## Finding a crystal with a given band gap among sheets that contain germanium

Which of 9 sheets that contain germanium has a band gap of 0.318 eV, within 0.070 eV? We calculated the band gap with r2SCAN in VASP, one candidate at a time. The candidates and their mean nearest-neighbour distance, taken from earlier calculations, are given below.

```
candidate    mean nearest-neighbour distance (Å)
HgGeBr6                                    2.542
ZnGeBr6                                    2.512
GeSb2S4                                    2.642
CdGeBr6                                    2.537
GeTeSe                                     2.656
GeSnSe3S                                   2.546
GeSnS4                                     2.453
Sc2GeTe2Se2                                2.737
Ge3TeSeS4                                  2.444
```

We guided the choice by a trend seen in earlier results for sheets that contain germanium. Those with a larger mean nearest-neighbour distance mostly show a smaller band gap. We began with HgGeBr6, which gives 1.802 eV. The result exceeds the target. Sc2GeTe2Se2, with its larger mean nearest-neighbour distance of 2.737 Å, gives 0.148 eV. The result falls short of the target. GeTeSe, with its smaller mean nearest-neighbour distance of 2.656 Å, gives 0.000 eV. GeTeSe does not follow the rule of thumb, since its result lies further from the target. The mean nearest-neighbour distance is not the only factor. To raise the result, we chose GeSb2S4, whose mean nearest-neighbour distance is smaller (2.642 Å). This gives 0.309 eV. The result is within the tolerance, so the search ends with this crystal after four runs.